Calculations with PBEsol in GPAW were made to find at which pressure the minimum optical phonon frequency of MgGeN2 (R3m) would come to 132.83 cm⁻¹, with a tolerance of 0.80 cm⁻¹. Calculations could be performed at 0, 5, 10 and 15 GPa, and at these settings alone.

The search began at 5 GPa, where the value came out at 143.68 cm⁻¹.

As the result lay above the target and the direction was not yet known, a second run was made at 10 GPa. This gave 138.23 cm⁻¹.

A straight line through the two most recent runs met the target at roughly 15.0 GPa. Since 15 GPa was the nearest available setting, it was taken next. It gave 132.47 cm⁻¹.

It fell within the tolerance, so the search stopped at this point.